Finding the pressure at which GaAlP2 (P-4m2) reaches a target minimum direct gap

We want to know at which pressure the minimum direct gap of GaAlP2 (P-4m2) comes to 1.49 eV, allowing 0.01 eV either way. PBEsol calculations in ABINIT will tell us. The settings you can choose from are 0, 1.5, 3 and 4.5 GPa, and nothing in between can be run.

Starting at 0 GPa, we obtain 1.54 eV. Our first run sat at the end of the range of settings, and its value came out too high. Only settings on one side remain, so we try 1.5 GPa next, which gives 1.51 eV. A straight line through the last two runs reaches the target at about 2.5 GPa. The nearest available setting is 3 GPa, which gives 1.48 eV. That is close enough to the target of 1.49 eV, and we stop after three runs.